This search looks for the pressure that gives GeO2 (rutile) a c-axis phonon-limited electron mobility at 300 K of 493.9 cm²/(V s) ± 0.4 cm²/(V s). The runs are made with PBEsol in Quantum ESPRESSO. Mobilities combine HSE06 bands (VASP) with GGA electron–phonon couplings (Quantum ESPRESSO). The available settings are limited to 0, 1.5, 3 and 6 GPa.

At 0 GPa, the first calculation gives 504.1 cm²/(V s). The first run used an end setting. Its result is too high. So the remaining candidates all lie on one side. The run at 1.5 GPa comes next. It yields 494.8 cm²/(V s). The step helped but did not reach the target. A further step to 6 GPa gives 492.8 cm²/(V s). Joined by a straight line, the last two runs reach the target at about 3.5 GPa. So the next run is at 3 GPa, the nearest setting available. It gives 493.8 cm²/(V s). This matches the target of 493.9 cm²/(V s) within the tolerance. The search stops here.